The target is a mean nearest-neighbour distance of 1.9067 Å for AlN (zinc blende), within 0.0100 Å. To find the share of Al replaced by Sc that gives it, runs with PBE in CP2K 2026.2 were made. Runs are restricted to 0, 25, 50, 75 and 100 %, and no intermediate settings can be computed.

The search begins at 75 %, which gives 2.0123 Å.

The result exceeds the target. To find which way to move, a second run is made at 25 %, with 1.9449 Å.

Right direction, not far enough. Going further, to 0 %, gives 1.9036 Å.

Since the result falls within the tolerance of the target, the search ends.

For reference, the complete set of runs is tabulated here in chronological order.

```
share replaced (%)  mean nearest-neighbour distance (Å)
75                                               2.0123
25                                               1.9449
0                                                1.9036
```